Searching among point defects in crystals that contain cobalt for a target defect formation energy

The task is to find which of 10 point defects in crystals that contain cobalt has a defect formation energy of 2.380 eV, within 0.200 eV. The defect formation energy is calculated one candidate at a time with r2SCAN in VASP 6.6.1.

Earlier calculations give the maximum shift of a host atom for every candidate, listed here:

| candidate | crystal structure | defect | max. shift of a host atom (Å) |
|---|---|---|---|
| Co3Sn2S2 | R-3m | Sn vacancy (6-fold site), cell of 27 atoms | 0.16 |
| Al5Co2 | P6_3/mmc | Al-on-Co antisite (6-fold site), cell of 28 atoms | 0.12 |
| CoSbS | P2_13 | Sb-on-S antisite, cell of 24 atoms | 0.14 |
| Al2CoRu | P4/mmm | Al-on-Ru antisite, cell of 32 atoms | 0.11 |
| Al2CoRh | P4/mmm | Al-on-Rh antisite, cell of 32 atoms | 0.07 |
| CoNi | R-3m | Co-on-Ni antisite, cell of 32 atoms | 0.00 |
| TiCoSi | P-62m | Si vacancy (next to 3 Co and 6 Ti), cell of 26 atoms | 0.23 |
| CoNiSi4 | R-3m | Si-on-Co antisite, cell of 24 atoms | 0.12 |
| CoNi3Si8 | Pmmm | Co-on-Ni antisite (site 2 of 2), cell of 24 atoms | 0.02 |
| LaCo2B2 | I4/mmm | La vacancy, cell of 24 atoms | 0.24 |

A helpful pattern from earlier work on point defects in crystals that contain cobalt is that those with a larger maximum shift of a host atom mostly have a higher defect formation energy. We can use that to decide which candidate to try.

Starting with the Co-on-Ni antisite in CoNi3Si8, the calculated defect formation energy is -0.443 eV.

Too low, so the next choice is a crystal whose maximum shift of a host atom is larger. That is the Sb-on-S antisite in CoSbS, at 0.14 Å, and it comes out at 2.286 eV.

This crystal is the answer, since its result is within the tolerance of the target.